## Finding the pressure that gives TaAgRu2 (Heusler) the wanted density

Using Quantum ESPRESSO with PBEsol, I searched for the pressure at which the density of TaAgRu2 (Heusler) comes to 14.391 g/cm³, within 0.040 g/cm³. The settings we could run are 0, 5, 10, 15 and 20 GPa. Nothing in between was computed.

Run 1 at 0 GPa comes out at 13.512 g/cm³. The value so far is too low. Since pressure raises the density, the next run goes to 10 GPa, which gives 14.023 g/cm³.

A straight line through the last two runs reaches the target at about 17.2 GPa. The nearest available setting is 15 GPa, which gives 14.256 g/cm³. Drawing a straight line through the last two results puts the target near 17.9 GPa. I ran the nearest setting, 20 GPa, and got 14.476 g/cm³. This search ends without a match. The target, 14.391 g/cm³, falls between the results for the neighbouring settings 15 GPa and 20 GPa, and neither is close enough. 20 GPa comes nearest, with 14.476 g/cm³. A linear estimate puts the target at roughly 18.1 GPa.